Finding the strain along [001] under uniaxial stress that gives Sb4Te3S3 (C2/m) a chosen mean nearest-neighbour distance

For Sb4Te3S3 (C2/m), we look for the strain along [001] under uniaxial stress at which the mean nearest-neighbour distance equals 2.763 Å within 0.001 Å. Each run uses LDA in CP2K. Our calculations admit no settings other than -2.4, -1.2, 0, +1.2 and +2.4 %.

We start the search at +2.4 %, which gives 2.774 Å.

The value so far is too high. Since stretching a crystal usually moves its atoms apart, the next run moves to 0 %, which gives 2.763 Å.

This lies within the tolerance, and the search ends after two runs.